Using PBEsol in Quantum ESPRESSO 7.5, I look for the thickness of a film with (10-10) faces at which the work function of Ta2N (P-31m) equals 4.074 eV, within 0.020 eV. I can only run the calculations at 4.6, 9.1, 13.7 and 18.2 Å, so the answer must be picked from these settings.

I begin with 4.6 Å, which yields 3.773 eV. Too low on the first run, at a setting that cannot be pushed further: so the remaining candidates all lie on one side. The next run uses 13.7 Å and gives 4.132 eV. With the target between the results at 4.6 Å and 13.7 Å, I go to 9.1 Å next and obtain 4.072 eV. That is within the tolerance, which ends the search.

The table below lists all the runs I have just described, in the order in which I made them.

```
thickness (Å),work function (eV)
4.6,3.773
13.7,4.132
9.1,4.072
```